Here we search 14 films that contain germanium for one whose ionisation energy comes to 8.45 eV within 0.20 eV. Calculations with r2SCAN in VASP are run for one candidate at a time.

We begin with what earlier calculations tell us: the band gap of every candidate, shown in the table below.

<table>
<tr><th>candidate</th><th>crystal structure</th><th>film</th><th>band gap (eV)</th></tr>
<tr><td>GeTe(11-20)</td><td>R3m</td><td>4.2 Å</td><td>0.7</td></tr>
<tr><td>GeSnSb2Te5(010)</td><td>Cm</td><td>6.2 Å</td><td>1.0</td></tr>
<tr><td>GeO2(110)</td><td>rutile</td><td>9.4 Å</td><td>2.0</td></tr>
<tr><td>SiGe(11-20)</td><td>wurtzite</td><td>9.8 Å, H-capped</td><td>1.6</td></tr>
<tr><td>GePb3C2(11-20)</td><td>P3m1</td><td>5.9 Å</td><td>0.5</td></tr>
<tr><td>AlGeP(11-20)</td><td>P3m1</td><td>7.8 Å</td><td>0.7</td></tr>
<tr><td>Mg2Ge(111)</td><td>antifluorite</td><td>3.7 Å</td><td>1.0</td></tr>
<tr><td>GeSb2Te2Se2(10-11)</td><td>R-3m</td><td>10.6 Å</td><td>0.2</td></tr>
<tr><td>Ge4SnTe4Se(11-20)</td><td>R3m</td><td>6.3 Å</td><td>0.8</td></tr>
<tr><td>TiGeO4(100)</td><td>P-42_1m</td><td>4.6 Å</td><td>3.6</td></tr>
<tr><td>Ge2SiN4(010)</td><td>P2_1/m</td><td>4.5 Å</td><td>0.8</td></tr>
<tr><td>Al4GeO8(001)</td><td>C2/m</td><td>7.6 Å</td><td>2.5</td></tr>
<tr><td>SiGeO4(001)</td><td>C2</td><td>6.3 Å</td><td>3.6</td></tr>
<tr><td>Si3GeSn2(100)</td><td>Imm2</td><td>4.1 Å, H-capped</td><td>1.5</td></tr>
</table>

Earlier results for films that contain germanium show that those with a larger band gap mostly have a higher ionisation energy. We used this to guide our choice of candidates.

1. The calculation for Ge2SiN4(010), the first candidate, gives 6.19 eV.
2. This is too low, so we next take a crystal with a larger band gap: Al4GeO8(001), whose band gap is 2.5 eV. It gives 6.87 eV.
3. Since we are below the target, we look for a larger band gap. For TiGeO4(100) it is 3.6 eV, and the result is 8.54 eV.

This crystal fulfils the target of 8.45 eV. It is the one we were looking for, found after three runs.